### Which of the sheets that contain germanium has the wanted minimum direct gap

Which of 11 sheets that contain germanium has a minimum direct gap of 4.22 eV, within 0.10 eV? To find out, I calculated the minimum direct gap for one candidate at a time. I used r2SCAN+D3(BJ) in VASP 6.6.1.

Earlier calculations provide the mean nearest-neighbour distance of all candidates. These values are listed below.

| candidate | form | mean nearest-neighbour distance (Å) |
|---|---|---|
| La2GeBr2 | single layer | 3.0771 |
| GeSnSe3S | 2 layers | 2.5412 |
| ZnGeCl6 | single layer | 2.3252 |
| GeSnSe4 | single layer | 2.5975 |
| GeSnBi4Te8 | single layer | 3.0164 |
| GeAsSe | 2 layers | 2.3910 |
| GeSnSe2S2 | 2 layers | 2.5130 |
| Ge2CO2 | 5 layers | 1.8299 |
| Ge3Sb2O9 | 2 layers | 1.7758 |
| GeSn3Se8 | 2 layers | 2.6471 |
| GeSn3S8 | 2 layers | 2.4996 |

Earlier results for sheets that contain germanium show a trend. Those with a larger mean nearest-neighbour distance mostly have a smaller minimum direct gap. We use this to guide the choice. The first crystal to be calculated is La2GeBr2. It gives 0.72 eV. The last result is below the target. So I looked for a smaller mean nearest-neighbour distance. Ge2CO2 has a mean nearest-neighbour distance of 1.8299 Å and gives 2.02 eV. Since the value is too low, the search moves to a smaller mean nearest-neighbour distance. The next candidate is Ge3Sb2O9, with 1.7758 Å. It gives 4.21 eV. The target of 4.22 eV is met within the tolerance. The search over crystals took three runs.